For Be (hcp), the pressure giving a mean nearest-neighbour distance of 2.184 Å, to within 0.003 Å, was sought through a series of calculations with r2SCAN in the unnamed code. The runs were restricted to the following settings: 0, 2.5, 5 and 10 GPa.

A first calculation at 2.5 GPa yielded 2.199 Å. It was known that pressure usually brings the atoms closer together. As the value was too high, 10 GPa was chosen next, and it gave 2.163 Å. The straight line through the two most recent results crossed the target near 5.6 GPa. At 5 GPa, the nearest available setting, the result was 2.186 Å. This met the tolerance, and the search stopped after three runs.